Target: a substitution energy of 3.44 eV, within 0.20 eV, among 16 point defects in crystals that contain silicon. Each candidate is calculated separately with PBE in the unnamed plane-wave code. Values of the change in volume per atom from earlier calculations are given for each candidate in the table below.

| candidate | crystal structure | defect | change in volume (%) |
|---|---|---|---|
| HfTiSi4 | C2/m | Nb-doped, cell of 36 atoms | −0.86 |
| SiGe | P2_1 | Ga-doped, cell of 32 atoms | 0.54 |
| Ti2SiGe | Pmmm | Ga-doped, −1.2% biaxial strain in the (100) plane, cell of 32 atoms | 0.23 |
| ZrHfSi2O8 | I-4 | P-doped, cell of 24 atoms | 6.11 |
| Si4GeSn3 | P2 | As-doped, cell of 32 atoms | −1.31 |
| Ni3Pd2Pt3Si4 | Pm | Ga-doped, cell of 24 atoms | 0.80 |
| HfSi | Pnma | Nb-doped, cell of 32 atoms | −0.68 |
| Ti7PtSi8 | Pm | Ga-doped, cell of 32 atoms | 0.63 |
| SiGe6C | P3m1 | Bi-doped, cell of 32 atoms | 3.03 |
| CoNi4Si10 | Immm | Ag-doped, cell of 30 atoms | 3.93 |
| SiGeO4 | Cmmm | N-doped, cell of 24 atoms | 0.96 |
| Co3NiSi8 | Pmmm | Ge-doped, cell of 24 atoms | 1.01 |
| ZrTi2PdSi4 | Pm | Co-doped, cell of 32 atoms | −1.70 |
| NiSi2 | fluorite | Co-doped, cell of 24 atoms | −1.10 |
| CoSi2 | fluorite | Cu-doped, cell of 24 atoms | 1.24 |
| WSiC2 | P6_3mc | Ga-doped, cell of 32 atoms | 1.52 |

In earlier results for point defects in crystals that contain silicon, change in volume per atom and substitution energy mostly rise together, with a larger change in volume per atom corresponding to a higher substitution energy. Candidates are chosen accordingly.

Starting with Co-doped ZrTi2PdSi4 gives 0.12 eV. The value is below the target. The next candidate, Ga-doped WSiC2, has a larger change in volume per atom (1.52 %) and gives 1.05 eV. Too low. Moving to a larger change in volume per atom, Ag-doped CoNi4Si10 (3.93 %) is calculated next and gives 3.36 eV. This is within the tolerance of the target, so this crystal is the one sought.